To find which of 11 crystals of space group I4/mmm has a density of 4.427 g/cm³ within 0.200 g/cm³, I calculated the density for one candidate at a time with SevenNet-l3i5 in SevenNet 0.13.0. Here are the candidates with their mean atomic mass, which is known beforehand.

| candidate | mean atomic mass (u) |
|---|---|
| Zr2Pb3O7 | 76 |
| CaCu2Si2 | 45 |
| TaSi2 | 79 |
| TlNi2Se2 | 96 |
| K5Br4Cl | 55 |
| Cd4CF4 | 60 |
| AlCo2Ni | 51 |
| Ag8Sn | 109 |
| CoNi3 | 59 |
| Gd2TeO2 | 95 |
| Cd4CBr4 | 87 |

A rule of thumb from earlier work on crystals of space group I4/mmm: where the mean atomic mass is higher, the density is mostly higher. This guides the choice here.

The first candidate is Zr2Pb3O7, and its density comes out at 8.083 g/cm³. We are above the target, so I chose CaCu2Si2, which has a lower mean atomic mass (45 u). The calculation gives 4.550 g/cm³. So this crystal is the one, found after two runs.